In this example we search among 11 crystals of three elements. The goal is a maximum zone-centre phonon frequency without LO shift of 439 cm⁻¹, within 20 cm⁻¹. We run LDA calculations in VASP 6.6.1, one candidate after another. Before we start, let us look at what is known. Earlier calculations provide the volume per atom of each candidate. The table lists them.

```
candidate	structure	volume per atom (Å³)
LaYO3	P-3m1	14.2
YPtBi	half-Heusler	24.0
BaCa2Sb2	P-3m1	36.6
FeCo2Si	Heusler	10.3
Zn2PdRu	Pmm2	13.4
GaAlN2	P3m1	10.7
KNaH2	P4/mmm	17.1
NaICl2	R-3m	27.3
GaIn2N3	P-3m1	11.2
IrSbS	Pmn2_1	18.8
Al4AsP3	Pmm2	20.7
```

For crystals of three elements, a larger volume per atom mostly goes with a lower maximum zone-centre phonon frequency without LO shift. Earlier results show this. It helps us pick the next candidate. The search starts at KNaH2. There the maximum zone-centre phonon frequency without LO shift is 856 cm⁻¹. The result is above what we want. We turn to BaCa2Sb2, which has a larger volume per atom of 36.6 Å³. Its calculation gives 188 cm⁻¹. By a straight line through the last two points, the target lies near 29.3 Å³ in volume per atom. NaICl2 (27.3 Å³) is nearest and gives 263 cm⁻¹. This falls short of the target. Next we look for a smaller volume per atom. We take Al4AsP3, whose volume per atom is 20.7 Å³. It yields 439 cm⁻¹. That is a match. The crystal meets the target of 439 cm⁻¹, and the search ends after four runs.